## Searching crystals of space group P3m1 for a wanted transverse speed of sound

Out of 9 crystals of space group P3m1, which one has a transverse speed of sound of 1.5 km/s (within 0.1 km/s)? To find out, we calculated the transverse speed of sound for the candidates one after the other, using r2SCAN+D3(BJ) in the unnamed plane-wave code.

The table below lists the mean atomic mass of each candidate, which we already know.

| candidate | mean atomic mass (u) |
|---|---|
| YScAlN3 | 33.8 |
| ScGaN2 | 35.7 |
| MgGeN2 | 31.2 |
| YScGaN3 | 40.9 |
| ScInN2 | 46.9 |
| YScInN3 | 48.5 |
| PdTeSe | 104.3 |
| Mg4Hg2Te3Se3 | 93.2 |
| AlInSbAs | 84.6 |

Among crystals of space group P3m1, earlier results show that a lower transverse speed of sound is mostly found where the mean atomic mass is higher. This guided our choice.

For YScGaN3, our first candidate, we get a transverse speed of sound of 3.9 km/s. This is too high, so next we tried a crystal with a higher mean atomic mass: Mg4Hg2Te3Se3, whose mean atomic mass is 93.2 u. It gives 1.6 km/s. This matches 1.5 km/s within the tolerance, so the search is over.